For RuAs2 (Pnnm), the biaxial strain in the (001) plane is sought at which the volume per atom equals 17.7 Å³ within a tolerance of 0.1 Å³. The calculations are done with PBE in the unnamed code. Runs are possible at 0, +1, +2 and +3 %, and at no intermediate or other setting.

The first run, at 0 %, gives 17.2 Å³. The result so far is too low, and since stretching a crystal usually gives it more volume, the setting +2 % is the appropriate next step. It gives 17.7 Å³. This result is acceptable within the tolerance, which ends the search.